The aim is the strain along [100] under uniaxial stress at which Li4ZrS3O (Cmc2_1) has a minimum direct gap of 2.703 eV (tolerance 0.004 eV). Runs were done with PBE in VASP. There are no runs outside -1.6, -0.8, 0, +0.8 and +1.6 %, so intermediate settings cannot be checked.

At 0 % the result is 2.672 eV. That is too low, and one run does not show which direction helps, so I ran +0.8 % as well: 2.645 eV. A straight-line estimate through the last two runs gives about -0.92 %. Running the nearest setting, -0.8 %, yields 2.695 eV. Not far enough yet, so further along at -1.6 %. Result: 2.716 eV. Between -1.6 % and -0.8 % there is no other available setting, and the target, 2.703 eV, lies between their results without either one being within the tolerance. -0.8 % comes closest with 2.695 eV. Interpolating linearly gives roughly -1.10 % for the target.

For reference, here are the runs in the sequence they were done.

| strain (%) | minimum direct gap (eV) |
|---|---|
| 0 | 2.672 |
| 0.8 | 2.645 |
| -0.8 | 2.695 |
| -1.6 | 2.716 |